At what pressure does the lattice parameter a of AlIr (CsCl type) come to 2.954 Å, within 0.002 Å? To answer this, we ran calculations with PBEsol in Quantum ESPRESSO 7.5 at a sequence of settings. The set of settings we were able to run comprises 0, 2.5, 5 and 10 GPa and nothing else.

The first run, at 0 GPa, gave 2.989 Å.

Since pressure usually shortens the lattice parameters, and the value found so far was too high, the search shifted to 2.5 GPa, where the result was 2.980 Å.

A linear estimate from the latest two points places the target at roughly 9.7 GPa, and the run at the nearest setting, 10 GPa, returned 2.953 Å.

Since this is within the tolerance, the search was complete.